Here the goal is an entropy at 298 K of 17.9 J/(K·mol of atoms), to within 1.0 J/(K·mol of atoms), among 9 crystals of space group P-43m. I did the calculations one by one with PBE in VASP 6.6.1.

I collected the mean nearest-neighbour distance of the candidates from earlier calculations in this table:

```
candidate,mean nearest-neighbour distance (Å)
Si3C5,1.7458
Si7Ge,2.3767
AlB3N4,1.6458
Si7C,2.1385
Al4SbP3,2.4420
SiGe7,2.4594
SiC7,1.6346
Al3BN4,1.7464
Al4Sb3P,2.5411
```

I chose the next candidate using a trend from earlier results: for crystals of space group P-43m, a larger mean nearest-neighbour distance mostly means a higher entropy at 298 K.

For Si3C5, my first candidate, the entropy at 298 K is 7.4 J/(K·mol of atoms).

That is too low. The next candidate has a larger mean nearest-neighbour distance. It is Si7C, at 2.1385 Å, and it gives 17.7 J/(K·mol of atoms).

That matches 17.9 J/(K·mol of atoms), so this is the crystal I was after, found in two runs.